**Tuning the minimum direct gap of Li3SbS3 (R-3) by biaxial strain in the (0001) plane**

We look for the biaxial strain in the (0001) plane that brings the minimum direct gap of Li3SbS3 (R-3) to 2.182 eV, to within 0.009 eV, calculating with LDA in GPAW. The calculations start from structures that had already been relaxed with r2SCAN. The settings available for the runs were -2, -1, 0, +1 and +2 %, and no others.

Starting with 0 %, we get 2.205 eV.

This is too high, but a single point does not show the direction, so we make a second run at +1 %. The result is 2.182 eV. With this result inside the tolerance, we can stop the search.